Sought is the biaxial strain in the (001) plane at which HfCoIr2Si4 (Pm) has an in-plane stress of 4.1 GPa, within 0.9 GPa. Calculations with PBEsol in VASP are used. The settings available for runs are limited to -3, -1.5, +1.5 and +3 %.

A first run is made at -3 %, giving -10.7 GPa. It is known that more stretching needs more tensile stress. With the current value too low, +1.5 % was therefore chosen next, and 4.4 GPa was obtained. Since the target is reached within the tolerance, the search is complete.